At which biaxial strain in the (001) plane does the volume per atom of CaTiO3 (Pnma) come to 11.08 Å³, within 0.02 Å³? This is determined by calculations with rigid-ion Morse in LAMMPS. The available settings are limited to -1, 0, +1 and +2 %, and no runs are possible in between.

The first run, at 0 %, gives 11.24 Å³. The result so far is too high, and stretching a crystal usually gives it more volume. On that basis the search continues with -1 %, which returns 11.09 Å³. That meets the target of 11.08 Å³ within the set tolerance, so no further runs are needed.